This search determines the pressure that brings the lattice parameter c of ScAlO3 (C2/c) to 5.0662 Å (tolerance 0.0060 Å). Each run is a PBE calculation in the unnamed plane-wave code. Runs are available only at 0, 4, 8 and 12 GPa.

A first calculation at 0 GPa yields 5.1513 Å. Because pressure usually shortens the lattice parameters, a value that is too high calls for a move toward 4 GPa. That run gives 5.1074 Å.

From the last two runs, a straight line places the target at roughly 7.8 GPa, so the nearest available setting, 8 GPa, is run next and gives 5.0679 Å. This is within the tolerance, and the search ends.